At which shear strain between [11-20] and [0001] does SiC (P6_3mc) have a minimum direct gap of 4.167 eV, within 0.006 eV? To find out, we run HSE06@PBE calculations in GPAW 26.7.0 at several settings. Before these calculations, the structures were relaxed with PBE, which is not the method used for the values themselves. Here the available settings are 0, +1.8, +3.6 and +5.4 %, and results exist for no others.

We begin at 0 % and obtain 4.182 eV.
We started at one end of the available settings, and the value there is too high. Only the settings on the opposite side can help, so the next run uses +1.8 % and yields 4.168 eV.
At +1.8 % we obtain 4.168 eV, close enough to 4.167 eV, so the search is complete after two runs.